Sought here is a crystal among 12 crystals of three elements with a minimum direct gap of 1.36 eV, within 0.20 eV. Values come from HSE06+D3(BJ) in the unnamed code, one candidate at a time. Relaxation of the structures had been done with PBE ahead of these runs.

Listed below: the known mean atomic mass of all candidates.

\begin{tabular}{lrr}
\hline
candidate & structure & mean atomic mass (u) \\
\hline
ZnCdO2 & R3m & 52.45 \\
Mg4As2O9 & P-3c1 & 26.07 \\
Na4LiH5 & I4/mmm & 10.39 \\
BaSnS3 & P6\_3/mmc & 70.44 \\
Ti2Sn3O10 & Cmmm & 40.79 \\
BaZrS3 & P6\_3/mmc & 64.95 \\
Hf3TiS8 & Pmm2 & 69.98 \\
GaInO3 & P6\_3/mmc & 46.51 \\
GaCuSe2 & I-42d & 72.80 \\
ZrSO & P4/nmm & 46.43 \\
AlCuO2 & P6\_3/mmc & 30.63 \\
ScAlN2 & R-3m & 24.99 \\
\hline
\end{tabular}

The choice is guided by earlier results for crystals of three elements: where the mean atomic mass is higher, the minimum direct gap is mostly smaller.

1. Starting with BaZrS3 gives 0.68 eV.
2. With the value too low, ZnCdO2 is tried next for its lower mean atomic mass of 52.45 u. Result: 1.38 eV.

This is the crystal that was looked for. It meets 1.36 eV, and the search needed two runs.